Search over the strain along [010] under uniaxial stress for a target minimum direct gap of BC2N (Pmm2)

The question was at which strain along [010] under uniaxial stress BC2N (Pmm2) would have a minimum direct gap of 1.54 eV, to within 0.03 eV. Calculations with LDA in SIESTA were used to answer it. We were able to run the calculations at 0, +1.5, +3 and +4.5 % and at no other settings.

The first run, at 0 %, gave 1.90 eV. With the first result too high at the outermost setting, only one direction was left to search. I then ran +3 %, and it gave 1.54 eV. As this was close enough to 1.54 eV, the search was finished.